Using PET-MAD-S 1.6 in UPET, we search for the biaxial strain in the (0001) plane that gives AlIn3Sb3N (R3m) a mean nearest-neighbour distance of 2.335 Å, within 0.001 Å. Only the settings -1.2, 0, +1.2 and +2.4 % were available for the calculations.

Starting with 0 %, we get 2.343 Å.

The value so far is too high. Since stretching a crystal usually moves its atoms apart, the next setting should lie on the side that corrects this, so we try -1.2 %, which gives 2.335 Å.

With this result inside the tolerance, we can stop the search.